For SrAl4 (I4/mmm), the question is which biaxial strain in the (100) plane gives a volume per atom of 22.6 Å³, to within 0.1 Å³. It is answered with PET-MAD-S 1.6 calculations in UPET. The available settings are limited to -0.8, 0, +0.8 and +1.6 %.

The first run, at -0.8 %, gives 22.0 Å³.

Because stretching a crystal usually gives it more volume, a value that is too low points towards 0 %. That setting yields 22.2 Å³.

By a linear estimate the target lies at about +1.60 %. The nearest setting is +1.6 %, and it returns 22.6 Å³.

That meets the target of 22.6 Å³ within the tolerance, and the search stops after three runs.